Dependence of the mean nearest-neighbour distance of Li2S (antifluorite) on pressure

The task is to locate the pressure for which the mean nearest-neighbour distance of Li2S (antifluorite) equals 2.3591 Å, with a tolerance of 0.0050 Å. All runs use PBEsol in VASP 6.6.1. Calculations are available only at 0, 1.5, 3 and 6 GPa, so the question can be answered only for these settings.

A first calculation is made at 0 GPa and gives 2.4486 Å. It is known that pressure usually brings the atoms closer together. With the current value too high, the search therefore continues at 3 GPa, where the result is 2.3981 Å.

Drawing a straight line through the two most recent results puts the target near 5.3 GPa. The closest setting that can be used, 6 GPa, yields 2.3579 Å. The result is close enough to the target value of 2.3591 Å, so the search ends after three runs.